We look among 10 crystals of space group Pbca for a mean nearest-neighbour distance of 2.2658 Å, within 0.0400 Å. The mean nearest-neighbour distance is computed for a single candidate at a time, using PET-OMat-S in UPET.

The mean atomic mass of every candidate is already known. The table lists it.

| candidate | mean atomic mass (u) |
|---|---|
| CdSb | 117 |
| SnO2 | 50 |
| ZnSn | 92 |
| ZnSb | 94 |
| MgSb | 73 |
| ZnBi | 137 |
| SiO2 | 20 |
| ZnAs | 70 |
| TiO2 | 27 |
| NiP | 45 |

Earlier results for crystals of space group Pbca show a pattern. Those with a higher mean atomic mass mostly have a larger mean nearest-neighbour distance. This guides the choice of the next candidate.

For CdSb, the first candidate, the mean nearest-neighbour distance is 2.8540 Å. That is too high. So the next crystal should have a lower mean atomic mass. We pick ZnAs, with 70 u. It gives 2.4796 Å. Fitting a straight line to the last two results gives a mean atomic mass of about 43 u. So NiP is next, at 45 u. Its result is 2.2537 Å. So the search has found its crystal. It took three runs.